### Target electron affinity of GaS (single layer): search over biaxial strain in its plane

The electron affinity of GaS (single layer) is to reach 4.607 eV, within 0.040 eV, by choice of the biaxial strain in its plane. Runs use PBE in VASP. Calculations can be run at 0, +1.5, +3 and +4.5 % only.

First run at 0 %: 3.817 eV. The result of the first run, made at an end of the range, is too low. Only settings on one side are left, and +3 % comes next, giving 4.362 eV.

A straight line through the last two runs reaches the target at about +4.3 %. The nearest available setting, +4.5 %, gives 4.622 eV. That is close enough to the target, so the search stops here.

The runs, in the order in which they were carried out, are as follows.

| strain (%) | electron affinity (eV) |
|---|---|
| 0 | 3.817 |
| 3 | 4.362 |
| 4.5 | 4.622 |